**Screening crystals that contain gallium by volume per atom**

We calculate the volume per atom of 15 crystals that contain gallium one by one with r2SCAN in VASP 6.6.1 until one reaches 22.553 Å³ within 0.700 Å³. The table below lists the mean atomic mass of each candidate, which is already known.

| candidate | mean atomic mass (u) |
|---|---|
| Ba2GaFeO4F2 (I4/mmm) | 50.2 |
| AlGaB2N4 (Amm2) | 21.8 |
| ScAlGa3InN6 (R3) | 40.0 |
| GaIn3Cd2S8 (C2) | 64.0 |
| AlGa4InSb6 (P3m1) | 95.9 |
| Ga4In2AsP5 (Cm) | 61.5 |
| Sr4AlGa3Ge4 (P-6m2) | 73.1 |
| V4AlGaBi2O16 (P1) | 40.6 |
| GaIn5As6 (P-4m2) | 91.1 |
| AlGa2P3 (P3m1) | 43.2 |
| GaIn3SbAs3 (Pmm2) | 95.1 |
| Ga4TeSeS2 (Ama2) | 68.7 |
| Sc2GaInCd2C4 (I-42m) | 54.7 |
| Y3Ga4N7 (C2/m) | 46.0 |
| GaInP2 (R-3m) | 61.6 |

For crystals that contain gallium, earlier results show that the volume per atom mostly rises with the mean atomic mass, with a higher mean atomic mass giving a larger volume per atom. This steers the search.

Our first calculation, for GaIn5As6, yields a volume per atom of 27.496 Å³.

The result is too high, so we move to a crystal with a lower mean atomic mass: Sr4AlGa3Ge4, with 73.1 u. It gives 25.007 Å³.

The linear estimate through the last two points is a mean atomic mass of 55.4 u. The nearest candidate still open is Sc2GaInCd2C4, with 54.7 u. The result is 16.300 Å³.

By linear estimate from the last two results, the target lies near a mean atomic mass of 67.9 u. The closest remaining candidate, Ga4TeSeS2 at 68.7 u, gives 24.018 Å³.

A linear estimate from the last two results suggests a mean atomic mass of roughly 66.0 u. The closest remaining candidate is GaIn3Cd2S8, with 64.0 u, whose calculation yielded 25.238 Å³.

This time the rule of thumb fails: GaIn3Cd2S8 moves the result away from the target. We keep in mind that mean atomic mass is not all that counts and go on. We are above the target and move to a lower mean atomic mass: Ga4In2AsP5, at 61.5 u, yields 22.378 Å³.

This crystal is the one the search looks for, so it ends here.